The goal is the share of Bi replaced by Sb that brings the lattice parameter a of GaInBiAs (R3m) to 4.358 Å, within 0.003 Å. We calculate with r2SCAN+D3(BJ)-ATM in the unnamed plane-wave code. A run is possible at 0, 25, 50, 75 and 100 %, and at no setting in between or beyond.

Starting at 25 %, the calculation gives 4.366 Å. The result exceeds the target. To learn which way to move, we add a run at 75 % and get 4.330 Å. The runs at 25 % and 75 % enclose the target. A run at 50 %, between the two, yields 4.352 Å. No setting meets the target. The results at 25 % and 50 %, two neighbouring settings, bracket 4.358 Å, but neither lies within the tolerance. The closest is 50 %, with 4.352 Å, and a straight line between the two results reaches the target at about 39 %.

The table below lists every run described above, in the order we made them.

| share replaced (%) | a (Å) |
|---|---|
| 25 | 4.366 |
| 75 | 4.330 |
| 50 | 4.352 |